### Finding a wanted band gap among crystals that contain nitrogen

Using VASP 6.6.1 with SCAN, we go through 9 crystals that contain nitrogen, one at a time, to find a band gap of 4.6 eV within 0.1 eV. The crystal structures were relaxed beforehand with PBEsol. Here are the candidates together with their known mean atomic mass.

| candidate | structure | mean atomic mass (u) |
|---|---|---|
| LaHfN2 | P4/mmm | 86.35 |
| GaB2SbN2 | Cm | 40.19 |
| Al2GaSbAs2N2 | P3m1 | 52.91 |
| ScAlInN3 | Cm | 38.13 |
| Zr2CN | P4/mmm | 52.12 |
| Al3PN2 | Cmc2_1 | 23.32 |
| ScAl7N8 | Cm | 21.62 |
| B3AsN2 | I-4m2 | 22.56 |
| ScAlN2 | P3m1 | 24.99 |

We let earlier results for crystals that contain nitrogen guide the choice. In those, the ones with a higher mean atomic mass mostly have a smaller band gap. First up is Zr2CN. Its band gap is 0.0 eV. The value falls short, so we look for a lower mean atomic mass. ScAl7N8 has 21.62 u and gives 4.6 eV. That lies close enough to 4.6 eV, so this is the crystal the search was meant to find.